For SiC (P3m1), the strain along [1-100] under uniaxial stress is sought at which the transverse strain comes to 0.131 % (within 0.030 %). Calculations with HSE06 in VASP 6.6.1 were used for this. It should be kept in mind that calculations are possible at -2, -1, +1 and +2 % and at no other settings.

At -2 %, a value of 0.303 % is obtained. The value so far is too high. Since a crystal that is stretched in one direction usually shrinks across it, the next run uses +1 %, which gives -0.140 %. A straight line through the last two runs reaches the target at about -0.8 %. The nearest available setting is -1 %, which gives 0.148 %. The target of 0.131 % is thus met within tolerance, and the search stops here.